Going through crystals of space group P4mm that contain germanium for one with the wanted elastic constant C44

Task: among 9 crystals of space group P4mm that contain germanium, find one with an elastic constant C44 of 197 GPa to within 5 GPa. Candidates are calculated one after another with PBEsol in GPAW.

The table below gives the formation energy of each candidate, taken from earlier calculations.

```
candidate  formation energy (eV/atom)
NbWSi3Ge                        -0.44
TiTaGe2                         -0.37
TaWSi2Ge2                       -0.30
TiMoGe2                         -0.37
TiWGe2                          -0.24
TiWSi2Ge2                       -0.33
KNaAl2Ge2                       -0.19
WMoSi2Ge2                       -0.31
VWSi3Ge                         -0.38
```

The choice is guided by earlier results for crystals of space group P4mm that contain germanium, where a higher formation energy mostly came with a lower elastic constant C44.

The first run is TiMoGe2, giving 77 GPa.

Too low, so we chose NbWSi3Ge, with a lower formation energy of -0.44 eV/atom. It gives 196 GPa.

That matches 197 GPa within the tolerance, so this is our crystal.